**Which of the crystals with the rock-salt structure reaches a target maximum zone-centre phonon frequency without LO shift**

Which of 16 crystals with the rock-salt structure has a maximum zone-centre phonon frequency without LO shift of 417.59 cm⁻¹, within 10.00 cm⁻¹? The maximum zone-centre phonon frequency without LO shift is calculated for one candidate at a time, with PW91 in SIESTA. For each candidate, the volume per atom is already available from earlier calculations.

| candidate | volume per atom (Å³) |
|---|---|
| ZrN | 12.217 |
| AlAs | 18.923 |
| SnC | 14.534 |
| ScN | 11.496 |
| NbC | 11.332 |
| CrN | 9.064 |
| TiN | 9.645 |
| SiC | 8.498 |
| TiC | 10.228 |
| ZrC | 13.109 |
| ZrSi | 19.758 |
| ZrAs | 20.652 |
| HfN | 11.753 |
| TiSi | 16.641 |
| MoC | 10.508 |
| GaAs | 19.996 |

Earlier results indicate that, for crystals with the rock-salt structure, the maximum zone-centre phonon frequency without LO shift is mostly lower where the volume per atom is larger. The choice of candidates follows this pattern. The first candidate is GaAs, and its maximum zone-centre phonon frequency without LO shift comes out as 103.76 cm⁻¹. The result lies below the target. The next candidate therefore has a smaller volume per atom: TiC, at 10.228 Å³, which gives 508.93 cm⁻¹. A linear estimate based on the last two results points to a volume per atom of about 12.430 Å³, and ZrN, the nearest remaining candidate at 12.217 Å³, yields 479.97 cm⁻¹. A linear estimate from the last two results places the target near a volume per atom of 16.501 Å³. The closest remaining candidate is TiSi (16.641 Å³), which yields 386.73 cm⁻¹. Next comes SnC, whose volume per atom of 14.534 Å³ is closest to the linear estimate of 15.177 Å³. Its result is 179.53 cm⁻¹. The rule of thumb did not hold for SnC, whose result lies further from the target. The volume per atom alone does not decide the outcome, and the search continues. To bring the value up, the search moves to a smaller volume per atom. With 13.109 Å³, ZrC is chosen, and it gives 422.59 cm⁻¹. This is the crystal that was sought, and no further candidates need to be checked.